# Selecting from crystals of space group P6/mmm by density

We look among 9 crystals of space group P6/mmm for one with a density of 3.88 g/cm³, within 0.10 g/cm³. The density is calculated for one candidate at a time, with PBE in the unnamed plane-wave code. The mean atomic mass is known for every candidate. It is listed below.

| candidate | mean atomic mass (u) |
|---|---|
| KCd2P2 | 65 |
| B5O | 12 |
| BeAlS3 | 26 |
| BaTiO2 | 54 |
| Zr2TiS4 | 51 |
| Si2Sb2Se | 76 |
| MgTl4 | 168 |
| GaP4 | 39 |
| Zr3S2 | 68 |

The choice follows a trend from earlier results for crystals of space group P6/mmm: where the mean atomic mass is higher, the density is mostly higher.

1. We start with MgTl4. It gives 6.89 g/cm³.
2. This is too high, so a crystal with a lower mean atomic mass is next: Si2Sb2Se, with 76 u. It gives 5.18 g/cm³.
3. Too high, so a crystal with a lower mean atomic mass is tried: GaP4, at 39 u, which gives 3.71 g/cm³.
4. The last two results suggest, by a linear estimate, a mean atomic mass of about 43 u. Zr2TiS4 is closest among those left, at 51 u. It yields 3.84 g/cm³.

The result is close enough to 3.88 g/cm³, so this is the crystal looked for.